**Screening crystals of space group P-6m2 for a given density of states near the Fermi level**

The task is to find, among 12 crystals of space group P-6m2, one with a density of states near the Fermi level within 0.01 states/eV per atom of 0.50 states/eV per atom. Each candidate requires a separate PBE calculation in SIESTA. The geometries were taken from a prior relaxation with LDA.

Values of mean atomic mass, already known for all candidates, are as follows.

| candidate | mean atomic mass (u) |
|---|---|
| VBC | 24.6 |
| Zr2Nb3N5 | 53.1 |
| Hf2Nb3N5 | 70.6 |
| HfWN2 | 97.6 |
| Ti4AlGeC2 | 39.4 |
| MgSc7 | 42.4 |
| Ti4CdSnC2 | 55.8 |
| TiMoN2 | 43.0 |
| Ag3Ge | 99.1 |
| Ti2Nb3N5 | 44.4 |
| Al6NiCu | 35.5 |
| Nb3Cr2N5 | 45.3 |

The choice is guided by earlier results for crystals of space group P-6m2, in which a higher mean atomic mass was mostly accompanied by a lower density of states near the Fermi level. The first run, on Nb3Cr2N5, yields 0.42 states/eV per atom. Too low. Next: Ti4AlGeC2, with a lower mean atomic mass (39.4 u). Result: 0.38 states/eV per atom. The result for Ti4AlGeC2 does not follow the rule of thumb and moves away from the target. The mean atomic mass alone does not govern the outcome. The search continues. Since the value lies below the target, Al6NiCu is chosen for its lower mean atomic mass of 35.5 u. It yields 0.50 states/eV per atom. This is the crystal sought. The search is complete after three runs.